We searched for the biaxial strain in its plane that gave CdCl2 (single layer) an electron affinity of 3.644 eV, within 0.008 eV. The calculations used HSE06 in Quantum ESPRESSO 7.5. A prior relaxation with PBEsol supplied the crystal structures. We could run the calculations at -0.8, 0, +0.8 and +1.6 % and at no other settings.

A first run at 0 % came out at 3.592 eV. That was too low. One run did not show which way to go, so we tried -0.8 %. It gave 3.544 eV.

The linear estimate from the last two runs was about +0.87 %. The nearest setting we could use was +0.8 %. There the value was 3.644 eV. This lay within the tolerance of the target, so we stopped.